**A hunt through crystals that contain tantalum for a given effective hole mass**

This search runs through 11 crystals that contain tantalum, one PBE calculation in CP2K at a time, until an effective hole mass of 1.007 mₑ, within 0.070 mₑ, turns up. The atomic positions and cell shapes are relaxed beforehand with PBEsol.

Earlier work has calculated the band gap for all candidates. The table lists them.

| candidate | structure | band gap (eV) |
|---|---|---|
| BaTaSbO6 | P312 | 2.75 |
| TaSi2BiO8 | I-4m2 | 1.70 |
| BaTa2O6 | Pbam | 2.93 |
| Y5ScTa2O14 | C2/m | 3.46 |
| Sc3TaO7 | C222_1 | 3.45 |
| Li2Ta2PbO7 | I4/mmm | 2.27 |
| Li2TaNbO6 | Amm2 | 3.41 |
| TaAlPb2O6 | Pmm2 | 1.58 |
| TaNO | P2_1/c | 1.97 |
| LiTa2AgO6 | R32 | 2.12 |
| LiTaO3 | R-3c | 3.33 |

The search draws on a trend in earlier results for crystals that contain tantalum. Those with a larger band gap mostly show a larger effective hole mass.

1. We begin with LiTaO3, which gives 1.780 mₑ.
2. Too high. We turn to BaTa2O6, whose band gap is smaller at 2.93 eV, and obtain 1.679 mₑ.
3. That is too high, so we pick a crystal with a smaller band gap: Li2Ta2PbO7, with 2.27 eV. It gives 0.973 mₑ.

This crystal fits the target, and the search finishes after three runs.